At which strain along [100] under uniaxial stress does SrCaZrTiO6 (I-4) reach a transverse strain of -0.370 %, within 0.050 %? Rigid-ion Morse calculations in LAMMPS answer this. The available settings are -2, -1, +1 and +2 %, and no others.

A first run at +2 % yields -0.515 %.

The value is too low. Since a crystal that is stretched in one direction usually shrinks across it, the next setting is +1 %, which gives -0.261 %. The target -0.370 % lies between the results for +1 % and +2 %, but neither is within the tolerance. Closest is +1 %, with -0.261 %. A straight line between the two reaches the target at about +1.4 %.